**Selection among crystals of space group Imm2 by bulk modulus**

This memo records a search among 11 crystals of space group Imm2 for a bulk modulus of 115.06 GPa within 7.00 GPa, calculating one candidate at a time with SevenNet-0 in SevenNet 0.13.0.

Known mean nearest-neighbour distances of the candidates, from earlier calculations, are as follows.

```
candidate	mean nearest-neighbour distance (Å)
Nb2SiS	2.56
Ti4TaCN4	2.12
GaIn4Sb4As	2.75
Si3Ge5Sn2	2.48
CoNiCu2	2.49
Ga5As4P	2.45
AlGaTlSb3	2.74
ZrHfSiGeO8	1.88
MgAl2Ga2CdO8	1.97
Ga2InSb3	2.73
NbW3Si7Ge	2.62
```

Among crystals of space group Imm2, mean nearest-neighbour distance and bulk modulus mostly move in opposite directions in earlier results: a larger mean nearest-neighbour distance goes with a lower bulk modulus. The search uses this.

The search starts with MgAl2Ga2CdO8, which gives 166.34 GPa. To bring the value down, a crystal with a larger mean nearest-neighbour distance is taken: Ti4TaCN4, at 2.12 Å. Its result is 284.41 GPa. Against the rule of thumb, Ti4TaCN4 moved the result away from the target. The mean nearest-neighbour distance does not determine the outcome alone. The search goes on. To bring the value down, a crystal with a larger mean nearest-neighbour distance is taken: Ga2InSb3, at 2.73 Å. Its result is 38.09 GPa. From a straight line through the two latest results, the target corresponds to a mean nearest-neighbour distance of about 2.54 Å. The next candidate is Nb2SiS, at 2.56 Å, with a result of 116.01 GPa. This crystal meets the target of 115.06 GPa within tolerance. The search ends after four runs.